### Dependence of the volume per atom of Ge2Sn3C9 (R3m) on pressure

This section determines the pressure required for Ge2Sn3C9 (R3m) to reach a volume per atom of 11.828 Å³ within 0.008 Å³. All runs were performed in VASP at the rev-vdW-DF2 level. No settings other than 0, 0.5, 1 and 1.5 GPa are accessible in the calculations.

The first setting tested was 0 GPa, giving 11.986 Å³.

It is known that pressure lowers the volume per atom. Because the current value is too high, 0.5 GPa was chosen next, and it yielded 11.931 Å³.

A straight line through the last two runs reaches the target at about 1.44 GPa. The nearest available setting, 1.5 GPa, gave 11.829 Å³.

This is within the tolerance of the target, and the search was ended after three runs.